Calculations with MACE-MPA-0 in MACE are used to find at which biaxial strain in the (100) plane the density of SiGe2SnO8 (Imm2) comes to 5.70 g/cm³, within 0.02 g/cm³. Runs are possible only at -1.5, 0, +1.5 and +3 %.

The search begins at 0 %, which gives 5.82 g/cm³. The current result is too high. It is known that stretching a crystal usually lowers its density. This points to +3 %, which gives 5.55 g/cm³.

Drawing a straight line through the last two results gives about +1.3 %. At +1.5 %, the nearest setting, the result is 5.69 g/cm³. This lies within the tolerance. The search stops here, after three runs.